### Selecting from crystals that contain nitrogen by band gap

Among 15 crystals that contain nitrogen, we seek one with a band gap of 1.588 eV ± 0.100 eV, computing candidates in turn with PBE using SIESTA. Structures were relaxed beforehand with PBEsol.

The table gives the known mean atomic mass of every candidate.

| candidate | mean atomic mass (u) |
|---|---|
| GaAl3N4 (P3m1) | 26 |
| HfSi4CN8 (Pm) | 30 |
| ZrTiRuN3 (P3m1) | 47 |
| B3P2C6N (P1) | 15 |
| Y2ScInN4 (R3m) | 49 |
| ZrAlN2 (R-3m) | 37 |
| Hf4TiCN4 (R3m) | 83 |
| HfCr2N3 (I4/mmm) | 54 |
| Si3N4 (P6_3/m) | 20 |
| TaNbN2 (P321) | 75 |
| AlGa5N6 (P3m1) | 38 |
| Sc3BiN4 (C2/m) | 50 |
| SrTaNO2 (Pmc2_1) | 63 |
| YGa2In3N6 (P3m1) | 55 |
| Al2In2As3N (R3m) | 65 |

Among crystals that contain nitrogen, a higher mean atomic mass has mostly gone with a smaller band gap in earlier results, and this guides the search. First, ZrAlN2 is calculated: 0.000 eV. To raise the result, the next candidate has a lower mean atomic mass: B3P2C6N at 15 u, yielding 1.638 eV. This crystal is the one sought, and the search ends.